The search covers 11 crystals of space group C2/m. The goal is a density of 7.91 g/cm³, within 0.20 g/cm³. One by one, candidates get a PET-OMAD-S calculation in UPET. One property is known from the start: the mean atomic mass. The table lists it for every candidate.

```
candidate   mean atomic mass (u)
Sc4InN5                     36.5
Pb7Bi4Se13                 138.0
Pb2SeS                     131.4
TiMo2S4                     52.6
Ti3SiO8                     25.0
Ba3SrLi4P4                  54.3
Ca2MgC3N6                   18.7
YSc4N5                      33.9
KCuO2                       33.7
Y2O3                        45.2
Sn4Te3Se                   117.1
```

Among crystals of space group C2/m, a higher mean atomic mass mostly goes with a higher density, according to earlier results. The search uses this to pick the next candidate.

We start with YSc4N5. The result is 4.77 g/cm³. That is too low. So the next crystal should have a higher mean atomic mass. We pick Sn4Te3Se, with 117.1 u. It gives 6.53 g/cm³. Too low. Pb7Bi4Se13 has a higher mean atomic mass, namely 138.0 u, so it comes next. It gives 8.03 g/cm³. So the search has found its crystal. It took three runs.